TaNbAsP (Imm2): setting the density by strain along [100] under uniaxial stress

The question is which strain along [100] under uniaxial stress brings the density of TaNbAsP (Imm2) to 9.32 g/cm³, within 0.01 g/cm³. Calculations with PBE in Quantum ESPRESSO 7.5 answer it. The available settings are -1, 0, +1 and +2 %. No others can be run.

The first run, at 0 %, gives 9.39 g/cm³. The value so far is too high. It is known that stretching a crystal usually lowers its density. This points to +2 %. The run there gave 9.32 g/cm³. This is close enough to 9.32 g/cm³. The search is complete.